## Search over pressure for the target band gap of Ga2TeSe (P3m1)

For Ga2TeSe (P3m1), we vary the pressure and calculate the band gap with GLLB-SC in GPAW 26.7.0 until it meets 0.862 eV, within 0.020 eV. A relaxation with r2SCAN+D3(BJ) precedes these calculations and supplies the crystal structures. The search is limited to the settings 0, 2, 4 and 6 GPa.

We start at 0 GPa and obtain 0.962 eV.
Because the first run already sits at an extreme setting and its value is too high, the search can only move in one direction. The next run takes 2 GPa and yields 0.862 eV.
The result matches the target of 0.862 eV within the tolerance, and the search stops after two runs.